We want to find the biaxial strain in the (10-10) plane that brings the minimum direct gap of LuAl2GaO6 (R3) to 5.24 eV, with a tolerance of 0.03 eV, using HSE06@PBE calculations in GPAW. The crystal structures used here had been relaxed beforehand with another method, PBE. In this exercise the calculations can be carried out only at the settings -1.2, 0, +1.2 and +2.4 %, so the answer must be chosen from among these values.

Our first run is made at -1.2 %, and it gives 5.84 eV. The first run sat at the very edge of the available settings, and its value came out too high. That leaves only one direction in which to move, so the next run uses +1.2 %. The result is 5.51 eV. A straight line through the last two runs reaches the target at about +3.2 %. The nearest available setting is +2.4 %, and it gives 5.22 eV. That is close enough to 5.24 eV to meet the tolerance, and the search is therefore finished.